**Matching a target band gap within crystals that contain indium**

Goal: among 14 crystals that contain indium, one with a band gap of 0.597 eV, within 0.090 eV. Candidates run one by one with PBE in CP2K. Geometries come from an earlier relaxation with PBEsol. Candidates and their known mean atomic mass:

```
candidate,structure,mean atomic mass (u)
GaIn3P4,R3m,67.3
Ga4In3P7,R3m,60.0
ZnInPt,Imma,125.1
Al2Ga3InN6,P31m,38.5
In2CdSnSb4,Cm,118.5
AlGa4InP6,Cm,50.5
AlGaInAs3,Cm,72.7
CrIn2FeCu4,R-3m,74.0
GaIn4AsP4,Cm,72.8
InAg3,Cmmm,109.6
InAu4Sb,F-43m,170.7
InAgB2C2,P-3m1,44.7
ScAlIn2O6,R3,39.8
MgGa2In2CdO8,Pm,45.3
```

The choice is guided by earlier results for crystals that contain indium: where the mean atomic mass is higher, the band gap is mostly smaller.

Beginning with CrIn2FeCu4, the result is 0.000 eV. That is too low, so the next candidate has a lower mean atomic mass: AlGa4InP6, with 50.5 u. It gives 1.335 eV. By a straight line through the last two points, the target lies near 63.5 u in mean atomic mass. Ga4In3P7 (60.0 u) is nearest and gives 0.781 eV. Linear estimate from the last two results: mean atomic mass about 63.2 u. Closest remaining is GaIn3P4, at 67.3 u, giving 0.544 eV. Done: GaIn3P4 gives 0.544 eV, in four runs.